Adjusting the mean nearest-neighbour distance of Co (hcp) by varying the thickness of a film with (0001) faces

To determine the thickness of a film with (0001) faces at which Co (hcp) attains a mean nearest-neighbour distance of 2.474 Å, within 0.001 Å, a series of SevenNet-0 calculations was carried out in SevenNet. Only the settings 6, 10.1, 14.1 and 18.1 Å can be examined, as the runs are restricted to these values.

The search begins at 6 Å, where the value is 2.491 Å. With the first run placed at one end of the range of settings and its result too high, the remaining candidates all lay on one side, and the following run, at 10.1 Å, gave 2.486 Å. Continuing in the same direction, the calculation at 18.1 Å gives 2.470 Å. As the target lies between the results for 10.1 Å and 18.1 Å, the intermediate setting 14.1 Å was calculated, with the result 2.473 Å. This lies within the tolerance, and the search ended there.

A summary of every run described above, listed in chronological order, is provided in the table below.

| thickness (Å) | mean nearest-neighbour distance (Å) |
|---|---|
| 6 | 2.491 |
| 10.1 | 2.486 |
| 18.1 | 2.470 |
| 14.1 | 2.473 |